We want the biaxial strain in the (100) plane at which TiSiO4 (P2) has a mean nearest-neighbour distance of 1.653 Å, to within 0.001 Å. The runs use rigid-ion Morse in LAMMPS. The available settings are -3, -1.5, 0, +1.5 and +3 %. There are no runs at any other setting.

Starting point: 0 %, which gives 1.650 Å.

The value so far is too low. Since stretching a crystal usually moves its atoms apart, the next setting to try is +3 %, on the side that this points to. It gives 1.656 Å.

A straight line through the last two runs reaches the target at about +1.5 %. The nearest available setting is +1.5 %, which gives 1.653 Å.

That meets the target of 1.653 Å within the tolerance, which ends the search.